The aim is to find, among 9 crystals of space group I-4m2, a crystal whose band gap is 0.795 eV to within 0.050 eV. Candidates are calculated one after another using LDA in VASP. The table below gives the known mean atomic mass for every candidate.

| candidate | mean atomic mass (u) |
|---|---|
| InSb | 118 |
| GaIn2P3 | 65 |
| In3AsP2 | 80 |
| SiGe2 | 58 |
| Ga5As3P2 | 64 |
| NbAl2Ni | 51 |
| Al3AsP2 | 36 |
| HfSiO4 | 45 |
| Ga3AsP2 | 58 |

For crystals of space group I-4m2, previous results indicate that the band gap is mostly smaller where the mean atomic mass is higher. The choice of candidates is guided accordingly.

The first candidate is Ga3AsP2, with a band gap of 1.277 eV.

The last value being too high, GaIn2P3 follows, with a higher mean atomic mass of 65 u. It returns 0.792 eV.

With this result inside the tolerance, the crystal is identified and the search stops.